# Finding the biaxial strain in the (001) plane that gives Si2GeSnO8 (Cmm2) the desired band gap

The search described below seeks the biaxial strain in the (001) plane at which Si2GeSnO8 (Cmm2) has a band gap of 3.41 eV, within 0.02 eV, with every run done with r2SCAN in VASP. Runs are available at -3, -2, -1 and 0 % and at no other settings, which means the setting in question can only be one of these.

Starting at 0 %, the calculation gives 3.29 eV. With the first run placed at an extreme setting and its result too low, the remaining choices all lay on one side of it. The search therefore continued with −1 %, and the result there was 3.41 eV. That is close enough to 3.41 eV to fall within the tolerance, and no further runs were needed.